This search determines the strain along [1-100] under uniaxial stress that brings the uniaxial stress of Li8GeO6 (P6_3cm) to -0.998 GPa, within 0.100 GPa. Calculations use rigid-ion Morse and are performed in LAMMPS 22 Jul 2025. Runs are available only at the following settings: -1, -0.5, +0.5 and +1 %.

The initial calculation at +0.5 % yields 0.493 GPa. The current result is too high. It is known that more stretching needs more tensile stress. Accordingly, -1 % is chosen next. Result: -1.038 GPa. The search is terminated: the tolerance is satisfied after two runs. An interpolated estimate for reaching exactly -0.998 GPa is -0.961 %.